Which of the crystals of space group R32 has the required band gap?

Which of 12 crystals of space group R32 has a band gap of 1.85 eV, to within 0.20 eV? The band gap is calculated with r2SCAN+D3(BJ)-ATM in the unnamed code, one candidate at a time. Earlier calculations have provided the formation energy for every candidate. These are collected in the following table.

| candidate | formation energy (eV/atom) |
|---|---|
| BaHfAl2O6 | -3.18 |
| BaTiAl2O6 | -2.98 |
| LaLuGa2O6 | -2.94 |
| GaIn3O6 | -1.88 |
| GaInSe3 | -0.56 |
| LaAl2BiO6 | -2.97 |
| BaZrAl2O6 | -3.20 |
| LaLuAl2O6 | -3.60 |
| LaScAl2O6 | -3.53 |
| GaInTe3 | -0.24 |
| GaInS3 | -0.75 |
| GaInO3 | -1.94 |

Among crystals of space group R32, a higher formation energy has mostly gone with a smaller band gap in earlier results, and this guides which candidate to try.

The first candidate is GaInS3, whose band gap comes out at 0.98 eV.

To bring the value up, we move to GaIn3O6, whose formation energy of -1.88 eV/atom is lower. Its result is 1.97 eV.

This is the crystal that meets the target of 1.85 eV, and we stop after two runs.